The question addressed here is which of 12 films with (010) faces has an electron affinity of 3.9 eV, within 0.1 eV. The electron affinity is calculated with PBEsol in Quantum ESPRESSO, one candidate at a time.

Earlier calculations provide the band gap for each candidate, as given in the following table.

| candidate | crystal structure | film | band gap (eV) |
|---|---|---|---|
| LaCO(010) | C2/m | 4.0 Å | 3.487 |
| BaSrI2F2(010) | P2_1/m | 9.1 Å | 4.204 |
| Sn3PbO8(010) | Cmmm | 10.3 Å | 0.342 |
| BaSnS2(010) | P2_1/c | 6.0 Å | 1.947 |
| Ba2LaTaO6(010) | C2/m | 12.1 Å | 2.523 |
| MgZnO2(010) | C2/m | 6.0 Å | 1.041 |
| TiO2(010) | Pnma | 7.5 Å | 3.333 |
| Ta2O5(010) | – | 13 Å, O at the surface | 0.945 |
| YTlBr4(010) | Cmmm | 20.9 Å | 2.833 |
| Pb2TeS(010) | C2/m | 4.4 Å | 1.487 |
| BaSr4O5(010) | Immm | 5.2 Å | 2.166 |
| AlB3PN3(010) | Cm | 5.6 Å | 1.642 |

In earlier results for films with (010) faces, the band gap and the electron affinity mostly move in opposite directions: a larger band gap goes with a smaller electron affinity. This is used to select candidates.

The first crystal calculated is Pb2TeS(010), with the result 3.3 eV. Since the value is too low, a candidate with a smaller band gap follows, namely MgZnO2(010) with 1.041 eV. The calculation gives 3.9 eV. This crystal is the one looked for, and no further candidates need to be examined.